The goal is an effective electron mass of 0.611 mₑ, within 0.020 mₑ. We test 12 crystals that contain oxygen one by one, using r2SCAN in the unnamed code. The band gap of the candidates, from earlier calculations, is listed below.

| candidate | band gap (eV) |
|---|---|
| K2BiSbO4 (C2) | 2.095 |
| SrSnO3 (Pnma) | 2.624 |
| MgCdO2 (P4/nmm) | 1.319 |
| BaSO4 (Cmcm) | 6.335 |
| HfO2 (P4_2/nmc) | 5.265 |
| La2ScInO6 (P2_1/c) | 4.326 |
| CeSnO4 (P4/mmm) | 1.173 |
| Hf3SnO8 (Cmmm) | 2.705 |
| CaMgC2O6 (R-3) | 5.872 |
| Ba3ZnP2O (P4/mmm) | 0.798 |
| ScAlGa2O6 (C2/m) | 2.498 |
| La2ScAlO6 (C2/m) | 4.481 |

In earlier results for crystals that contain oxygen, a larger effective electron mass mostly comes with a larger band gap. Candidates are chosen with this in mind. First, SrSnO3: the effective electron mass is 0.358 mₑ. Below the target, the search moves to a larger band gap and takes La2ScInO6 (4.326 eV). This gives 0.619 mₑ. The tolerance is met. The search is complete after two runs.